For Ti2WGe6 (C222), we look for the biaxial strain in the (001) plane that gives a volume per atom of 14.645 Å³ (within 0.080 Å³). Calculations with r2SCAN in GPAW 26.7.0 will tell us. The available settings are -3, -1.5, 0, +1.5 and +3 %. No values in between can be computed here.

Run one, at +3 %, gives 16.182 Å³. Physics tells us that stretching a crystal usually gives it more volume. The value is too high, so we step to 0 %. The result is 15.418 Å³.

Fit a straight line to the last two points. The target falls at roughly −3.0 %. So we run at −3 %, the nearest setting. We get 14.646 Å³. The result lies within the tolerance. The search is over after three runs.